## Adjusting the pressure to bring AlIn3Cu4O8 (P2/m) to a target density

Search for the pressure that brings the density of AlIn3Cu4O8 (P2/m) to 6.00 g/cm³, within 0.02 g/cm³, using PET-OMat-S calculations in UPET 0.3.1. We are restricted to 0, 2, 4 and 6 GPa. Any other setting cannot be run.

Run 1, at 0 GPa, gives 5.94 g/cm³.

4 GPa next, because the value is too low and pressure raises the density. Result: 6.12 g/cm³.

The last two runs, joined by a straight line, meet the target at roughly 1.3 GPa. Using 2 GPa, the nearest available, gives 6.03 g/cm³.

Neither 0 GPa nor 2 GPa is within tolerance, though the target (6.00 g/cm³) lies between their results and the two are neighbouring settings. The closer of the two is 2 GPa, with 6.03 g/cm³. By straight-line interpolation the target would be reached near 1.3 GPa.